Selecting a crystal by bulk modulus among crystals of space group P4mm

Which of 10 crystals of space group P4mm has a bulk modulus of 69 GPa, within 5 GPa? The bulk modulus is calculated with MACE-MPA-0 in MACE 0.3.16, one candidate at a time.

From earlier calculations, the volume per atom is known for every candidate:

| candidate | volume per atom (Å³) |
|---|---|
| Hf2Si2SeS | 17.3 |
| Al3NiPtIr | 13.4 |
| Ga2CoNi | 12.2 |
| WSiGe | 14.4 |
| Zr2HfVN4 | 11.5 |
| CrFeNiCu | 11.5 |
| TiPdPt2 | 15.5 |
| ZnCo3Ni3Pd | 11.9 |
| LaLuCu2Te2O2 | 19.6 |
| SrZrAl4Pd4 | 18.7 |

Guiding the choice here is a trend from earlier results for crystals of space group P4mm, in which a larger volume per atom mostly comes with a lower bulk modulus.

For the first candidate, Zr2HfVN4, the result is 249 GPa.

Too high. Next comes LaLuCu2Te2O2, whose volume per atom is larger at 19.6 Å³, and it gives 70 GPa.

This is within the tolerance of the target, so this crystal is the one sought.